For NbGaC2 (P-3m1), I searched for the thickness of a film with (11-20) faces that gives a mean nearest-neighbour distance of 2.0019 Å, within 0.0009 Å. The runs used PET-MAD-S 1.6 in UPET 0.3.1. Any run would have to use one of 3.5, 5.3, 7 and 8.8 Å.

The first run, at 3.5 Å, gives 1.9992 Å. My first run sat at the very end of the available settings. Its value came out too low. So the search can only move in one direction. I ran 7 Å next. The result is 2.0045 Å.

The target is bracketed by 3.5 Å and 7 Å. A run at 5.3 Å, between the two, gives 2.0021 Å. This is close enough to 2.0019 Å. The search ends after three runs.